Crystals that contain ruthenium screened for a given density

Among 11 crystals that contain ruthenium, we looked for a crystal with a density of 12.3 g/cm³, within 0.3 g/cm³. Each candidate was calculated separately with MS2 in VASP 6.6.1. The table below gives the mean atomic mass of every candidate, which was known beforehand.

```
candidate           mean atomic mass (u)
Ni2RuPb (Heusler)                 106.41
Ru11Mo (Pmm2)                     100.64
LiGa2Ru (Heusler)                  61.86
AlRu (CsCl type)                   64.03
BaSr2Ru3O9 (Cmmm)                  50.65
Ni2RuGe (Heusler)                  72.77
RuAs2 (Pnnm)                       83.64
LiY2Ru (Heusler)                   71.46
AlRu (R-3m)                        64.03
TiNb3Al4Ru8 (R-3m)                 77.69
Co2NiRuSi8 (C2/m)                  41.86
```

Among crystals that contain ruthenium, earlier results indicated that the density was mostly higher where the mean atomic mass was higher. The search was guided by this.

First, RuAs2 was calculated, giving a density of 8.4 g/cm³.

With the result too low, we chose Ni2RuPb, whose mean atomic mass of 106.41 u was higher. Its calculation gave 12.8 g/cm³.

From the last two results, a linear estimate pointed to a mean atomic mass of about 103.82 u. Among the remaining candidates, Ru11Mo was closest, with 100.64 u, and its result was 12.5 g/cm³.

The search ended with Ru11Mo, whose result of 12.5 g/cm³ met the target. It had taken three runs.